Which of 10 crystals that contain lanthanum has a maximum zone-centre phonon frequency without LO shift of 536.30 cm⁻¹, within 20.00 cm⁻¹? The maximum zone-centre phonon frequency without LO shift was calculated for one candidate at a time with PBEsol in Quantum ESPRESSO. The table below gives, for each candidate, the bulk modulus obtained in earlier calculations.

| candidate | structure | bulk modulus (GPa) |
|---|---|---|
| LaHg | CsCl type | 58.7 |
| La2Hg | I4/mmm | 38.1 |
| LaB6 | Pm-3m | 180.3 |
| La2SO2 | P-3m1 | 109.2 |
| LaTl | CsCl type | 54.1 |
| LaTl3 | Cu3Au type | 55.3 |
| La2I3Br3 | P-6 | 28.1 |
| La2O3 | R-3 | 93.4 |
| La2Br3Cl3 | P-6 | 34.0 |
| LaAlInN3 | P3m1 | 162.2 |

Among crystals that contain lanthanum, a higher bulk modulus has in earlier results mostly gone together with a higher maximum zone-centre phonon frequency without LO shift, and the search makes use of this.

1. The first candidate is LaB6, whose maximum zone-centre phonon frequency without LO shift comes out as 1286.76 cm⁻¹.
2. To lower the result, a candidate with a lower bulk modulus is needed. LaTl3, at 55.3 GPa, gives 115.74 cm⁻¹.
3. Linear estimate from the last two points: target at a bulk modulus of about 100.2 GPa. Closest remaining candidate: La2O3, at 93.4 GPa. Result: 539.14 cm⁻¹.

Since the value is within the tolerance, this crystal is identified as the one sought, and no further candidates need to be examined.